A crystal with a minimum direct gap of 1.0 eV, within 0.2 eV, is sought among 9 crystals with the rock-salt structure. One candidate at a time is calculated with r2SCAN+rVV10 in the unnamed code. Earlier calculations provide the volume per atom for every candidate. The following table collects these values.

```
candidate  volume per atom (Å³)
PbS                        26.2
PbTe                       34.2
CsF                        26.3
PbSe                       28.9
BN                          5.3
InF                        20.1
ScN                        11.3
TlF                        20.9
MgO                         9.2
```

Earlier results are available for crystals with the rock-salt structure. They show that the minimum direct gap mostly falls as the volume per atom rises, so a larger volume per atom points to a smaller minimum direct gap. This guides the selection.

1. Candidate 1 is MgO. Its minimum direct gap is 5.7 eV.
2. Too high a result calls for a larger volume per atom. The candidate CsF, at 26.3 Å³, gives 6.1 eV.
3. CsF does not follow the rule of thumb, as its result moved away from the target. Other factors besides the volume per atom play a role. Since the value is too high, PbTe is taken next for its larger volume per atom of 34.2 Å³. The result is 1.0 eV.

The crystal therefore meets the target. No further candidates were examined.